Among 11 crystals that contain lead, we look for one whose band gap comes to 2.09 eV, with a tolerance of 0.09 eV. We compute the band gap candidate by candidate, using LDA in VASP. Before the search, we collect the known mean atomic mass of every candidate in a table.

| candidate | structure | mean atomic mass (u) |
|---|---|---|
| GePb2C | P6_3mc | 124.8 |
| ZrSnPb2S2O4 | I4/m | 75.2 |
| ZrTiPb2O6 | Amm2 | 64.9 |
| SnPbO3 | Amm2 | 74.8 |
| PbO2 | rutile | 79.7 |
| BaSrPb2O6 | P4mm | 73.5 |
| Pb3AsPO8 | R3m | 65.8 |
| CaCdPb | P-62m | 119.9 |
| Pd8Ge4SnPb3 | Cm | 117.6 |
| PbBiClO2 | Cmcm | 96.7 |
| Ti2SnPb3O9 | Cm | 65.3 |

Among crystals that contain lead, a higher mean atomic mass mostly goes with a smaller band gap, according to earlier results. This guides which candidate I pick next.

1. The first candidate is SnPbO3, and its band gap is 1.38 eV.
2. To raise the result, we look for a crystal with a lower mean atomic mass. ZrTiPb2O6, at 64.9 u, gives 2.12 eV.

This matches 2.09 eV within the tolerance, so the search ends here after two runs.